The question addressed was which of 10 crystals of four elements would have a minimum optical phonon frequency of 46.82 cm⁻¹ with a tolerance of 2.00 cm⁻¹. Calculations with PET-OMAD-S in UPET were performed on one candidate at a time. For each candidate, the bulk modulus obtained in earlier calculations is listed in the table that follows.

| candidate | structure | bulk modulus (GPa) |
|---|---|---|
| Mg2CdPCl3 | P4/mmm | 58 |
| ZrHfTi2N4 | Cmmm | 265 |
| Zr3Hf2VN6 | P3m1 | 248 |
| TaNb2V2N5 | R3m | 297 |
| Al2Ga2SbAs3 | Pm | 61 |
| Mg7HgTe2Se6 | Amm2 | 42 |
| Li3PSe2S2 | Fmm2 | 31 |
| Mg2AlAgSe4 | I-42m | 52 |
| La2AgPtGe2 | P-6m2 | 79 |
| GaInSbN | P3m1 | 68 |

Among crystals of four elements, a higher bulk modulus had been found mostly to go with a higher minimum optical phonon frequency in earlier results. The search made use of this trend.

The first candidate was La2AgPtGe2, whose minimum optical phonon frequency came out as 50.15 cm⁻¹. To lower the result, a candidate with a lower bulk modulus was selected, namely GaInSbN (68 GPa). It gave 52.22 cm⁻¹. The outcome for GaInSbN did not follow the rule of thumb, showing that the bulk modulus was only a partial guide, and the search continued. As the value exceeded the target, the next candidate was Mg7HgTe2Se6, whose bulk modulus was lower at 42 GPa. The result was 21.54 cm⁻¹. A linear estimate based on the last two results gave a bulk modulus of about 63 GPa. The candidate Al2Ga2SbAs3, with 61 GPa, was closest and resulted in 60.47 cm⁻¹. A straight line through the last two results put the target at a bulk modulus of about 54 GPa. Of the candidates left, Mg2AlAgSe4 came nearest, at 52 GPa, and it gave 45.56 cm⁻¹. The value agreed with the target of 46.82 cm⁻¹, so this crystal was taken as the one sought.